One candidate at a time, PBEsol calculations in the unnamed plane-wave code are used to find which of 9 crystals of space group P-31m reaches a density of 8.622 g/cm³, to within 0.400 g/cm³. Known mean atomic masses of the candidates:

<table>
<tr><th>candidate</th><th>mean atomic mass (u)</th></tr>
<tr><td>W2C</td><td>126.6</td></tr>
<tr><td>Ta2N</td><td>125.3</td></tr>
<tr><td>Ag5Pb2O6</td><td>80.7</td></tr>
<tr><td>V2N</td><td>38.6</td></tr>
<tr><td>Cr2N</td><td>39.3</td></tr>
<tr><td>HgSb2O6</td><td>60.0</td></tr>
<tr><td>Nb2N</td><td>66.6</td></tr>
<tr><td>Hf2N</td><td>123.7</td></tr>
<tr><td>MoCl6</td><td>44.1</td></tr>
</table>

Previous results show that, for crystals of space group P-31m, the mean atomic masses and densities mostly rise together: a higher mean atomic mass goes with a higher density. The choice was made accordingly. Starting with MoCl6, a density of 2.869 g/cm³ is obtained. Since the result is too low, Ag5Pb2O6 follows, its mean atomic mass being higher at 80.7 u. It gives 8.951 g/cm³. This result meets the target of 8.622 g/cm³, so the crystal sought has been found, after two runs.